Using SIESTA with WC, runs at several settings were made to find the biaxial strain in the (0001) plane at which the band gap of Mg5Hg3Se4S4 (R3m) is 0.242 eV, within 0.010 eV. For the structures, I used geometries that had been relaxed earlier with PBE. Only the settings -3, 0, +1.5 and +3 % were available for the runs.

The search begins at 0 %, where the result is 0.149 eV. The result is below the target, but with only one run it is not clear in which direction to change the setting, so I ran a second calculation at +1.5 %, giving 0.204 eV. According to a straight line through the last two points, the target lies at about +2.5 %. The nearest setting that can be used is +3 %, which gives 0.237 eV. This meets the target of 0.242 eV within the tolerance, which brought the search to an end.